### Searching crystals of three elements for a target minimum direct gap

The search is among 9 crystals of three elements. The target is a minimum direct gap of 4.84 eV, within 0.20 eV. Calculations are made singly, with r2SCAN+rVV10 in VASP 6.6.1. A separate method, PBEsol, was used earlier to relax the structures. The table below gives the known mean atomic mass of every candidate.

| candidate | structure | mean atomic mass (u) |
|---|---|---|
| In2AsP | R3m | 84 |
| YInO3 | R3c | 50 |
| TlAg2I3 | Cmcm | 133 |
| Ce2TiO6 | P-3m1 | 47 |
| In3As2P | P3m1 | 88 |
| TaAlO4 | C2/m | 45 |
| GeSn3Te4 | R3m | 117 |
| Ga2TeS2 | I4_1md | 66 |
| ScPO4 | I4_1/amd | 23 |

Earlier results for crystals of three elements show that those with a higher mean atomic mass mostly have a smaller minimum direct gap. This is used to guide the choice.

The search begins with Ce2TiO6. It gives 1.30 eV.

The value is too low. The next candidate, ScPO4, has a lower mean atomic mass (23 u). For it, 5.57 eV is obtained.

The value is too high. The next candidate, TaAlO4, has a higher mean atomic mass (45 u). For it, 4.92 eV is obtained.

This crystal is accordingly the one looked for, and no further crystals are examined.